Calculations with PBE in the unnamed plane-wave code were used to find the biaxial strain in the (0001) plane at which CdSnF6 (R-3) attains a density of 4.14 g/cm³, within 0.01 g/cm³. Runs are restricted to the settings 0, +1.5, +3 and +4.5 %.

At 0 %, the first calculation yielded 4.23 g/cm³. The result up to this point was too high. This, together with the fact that stretching a crystal usually lowers its density, led to +3 % being calculated next, and 4.06 g/cm³ was obtained. A straight line through the last two runs reaches the target at about +1.6 %. The nearest available setting, +1.5 %, gave 4.14 g/cm³. The target is thus reached at +1.5 %, with 4.14 g/cm³.